Aim: to find the pressure at which the volume per atom of AlGaCu2O4 (P2/m) reaches 10.55 Å³, within 0.03 Å³. Method: PBE+D3 calculations in CP2K 2026.2. Calculations can be carried out at the following settings only: 0, 2.5, 5, 7.5 and 10 GPa.

Run 1, at 0 GPa, gives 10.71 Å³. At this stage the result is too high, and pressure lowers the volume per atom. Setting 2.5 GPa is therefore run next. It gives 10.54 Å³. This meets the target of 10.55 Å³ within the tolerance, and the search stops here.